The search covers 9 crystals that contain strontium. The goal is a band gap of 0.7 eV, within 0.1 eV. One by one, candidates get an LDA calculation in ABINIT. Earlier calculations supply one number per candidate: its volume per atom. The table gives these numbers.

| candidate | structure | volume per atom (Å³) |
|---|---|---|
| Sr3MgO4 | Pm-3m | 14.9 |
| SrTi2PbO6 | Fm-3m | 11.6 |
| SrSi | Cmcm | 25.9 |
| Sr3CdO4 | Pm-3m | 15.3 |
| SrHf2PbO6 | P4/mmm | 13.3 |
| SrCu2O2 | I4_1/amd | 13.7 |
| BaSrZrTiO6 | Pmm2 | 13.0 |
| SrHfS3 | cubic perovskite | 23.0 |
| SrHfO3 | cubic perovskite | 13.3 |

Among crystals that contain strontium, a larger volume per atom mostly goes with a smaller band gap, according to earlier results. The search uses this to pick the next candidate. The first candidate is SrHfS3. Its band gap comes out at 0.4 eV. To bring the value up, we need a smaller volume per atom. Sr3CdO4 has 15.3 Å³ and gives 0.7 eV. That matches the target of 0.7 eV. The search ends here, after two runs.